We want to know at which biaxial strain in the (110) plane the strain normal to the plane of PrAl2Au2 (P4/nmm) comes to -0.9 %, give or take 0.2 %. The calculations were done with PBEsol in VASP. Keep in mind that we can run it at -1.5, -0.75, +0.75 and +1.5 %, and at no other setting.

I started at -0.75 %, which gave 0.7 %. Up to now the value is too high. It is known that a crystal that is stretched in a plane usually gets thinner across it. Following that, the search moves on to +1.5 %, where the result is -1.8 %. The linear estimate from the two latest runs is about +0.69 %. At +0.75 %, the nearest setting available, the result was -1.0 %. That meets the target within the tolerance, so there was no need to go further. In all, the search used three runs.